Here we're looking for the biaxial strain in the (001) plane that gives MnN (I4/mmm) a mean nearest-neighbour distance of 1.9904 Å, within 0.0010 Å. The calculations are done with LDA in the unnamed plane-wave code. Keep in mind that the choices are -1, 0, +1 and +2 %. We can't do a run at any other setting.

Our first run is at +1 %, and it comes out at 1.9757 Å. The value is below the target, but one run doesn't tell us which way to move. At +2 % we get 1.9688 Å. From a straight line through the last two runs, the target should be around −1.1 %. We run at −1 %, the nearest available setting, and get 1.9908 Å. So we're within the tolerance, and that ends the search.